The question considered here is which share of Si replaced by Ge brings the band gap of SiO2 (Fd-3m) to 4.544 eV, to within 0.100 eV. It is answered by calculations in SIESTA 5.4.2 with LDA. Structural relaxation had been carried out beforehand with PBEsol, and the resulting structures were used without further change. Runs were possible at 0, 25, 50, 75 and 100 % only, and the discussion below is confined to these settings.

The search begins at 0 %, where the result is 5.991 eV. An extreme setting was chosen for the first run, and the result exceeds the target. Consequently the search is confined to one side of the range. The next run, at 25 %, returns 4.922 eV. Proceeding in the same direction, as the last step was insufficient, the next run at 75 % yields 3.249 eV. The target therefore lies between the results at 25 % and 75 %, so the next calculation is made at 50 %, between these two settings. It gives 4.238 eV. Although the target of 4.544 eV falls between the results obtained for 25 % and 50 %, which are neighbouring settings, neither result lies within the tolerance. Of the two, 50 % comes closest, giving 4.238 eV. A straight line drawn between the two results would meet the target at roughly 39 %.

The entries below correspond to the runs just described and are given in the order of execution.

```
share replaced (%),band gap (eV)
0,5.991
25,4.922
75,3.249
50,4.238
```